## Matching a target minimum direct gap across crystals that contain zinc

Among 8 crystals that contain zinc, we look for one with a minimum direct gap of 2.3 eV within 0.1 eV. HSE06+D3(BJ)-ATM calculations in the unnamed code handle one candidate after the other. We take the crystal structures from relaxations carried out with PBE. The mean atomic mass is available in advance for every candidate and appears in the table below.

```
candidate  structure  mean atomic mass (u)
Zn2SeS          P3m1                    60
Mg3ZnO4         R-3m                    25
ZnS           P6_3mc                    49
ZnO           P6_3mc                    41
InGaZnO4         R3m                    45
ZnSe          P6_3mc                    72
MgZnO2          P3m1                    30
ZnTe          P6_3mc                    96
```

Earlier results for crystals that contain zinc show that those with a higher mean atomic mass mostly have a smaller minimum direct gap. This guides the choice among the candidates.

The search begins with Zn2SeS, which gives 2.5 eV. Since the value is too high, we move to a higher mean atomic mass and calculate ZnSe (72 u), which yields 2.3 eV. ZnSe meets the target with 2.3 eV, after two runs.